Search among crystals of space group P6_3/mmc that contain copper for a target elastic constant C44

Goal: find which of 8 crystals of space group P6_3/mmc that contain copper has an elastic constant C44 of 39.2 GPa, within 1.0 GPa. Candidates are calculated one at a time with SevenNet-l3i5 in SevenNet.

The volume per atom of each candidate is known from earlier calculations:

```
candidate  volume per atom (Å³)
TiCuSb                     16.9
GaInCu2O5                  12.0
KCuAs                      25.3
GaCuS2                     19.9
Cs3CuS                     48.0
Cu                         11.8
NaCuAs                     20.7
CuInS2                     23.8
```

Earlier results show that for crystals of space group P6_3/mmc that contain copper the volume per atom and the elastic constant C44 mostly move in opposite directions: a larger volume per atom, a lower elastic constant C44. The choice follows this rule.

Cs3CuS comes first and gives 2.5 GPa. Since the value is too low, we pick CuInS2, whose volume per atom is smaller at 23.8 Å³. The result is 3.9 GPa. This is too low, so next is a crystal with a smaller volume per atom: Cu, with 11.8 Å³. It gives 39.6 GPa. The target of 39.2 GPa is met, and the search ends with this crystal.